Choice of biaxial strain in the (10-10) plane for a set in-plane stress of HfMoN2 (P-3m1)

This entry seeks the biaxial strain in the (10-10) plane at which HfMoN2 (P-3m1) has an in-plane stress of -5.127 GPa. A deviation of 0.900 GPa is accepted. The runs use PET-OMat-S in UPET. The permitted settings are -1.6, -0.8, +0.8 and +1.6 %. Runs at other settings are not possible.

Starting at -1.6 % gives a value of -9.258 GPa. The value so far is too low. It is known that more stretching needs more tensile stress. The next setting is chosen on the side this points to. That setting is +0.8 %. It gives 4.662 GPa. A straight line through the last two runs reaches the target at about -0.89 %. The nearest available setting is -0.8 %. It gives -4.596 GPa. The result matches the target of -5.127 GPa within the tolerance. The search stops after three runs.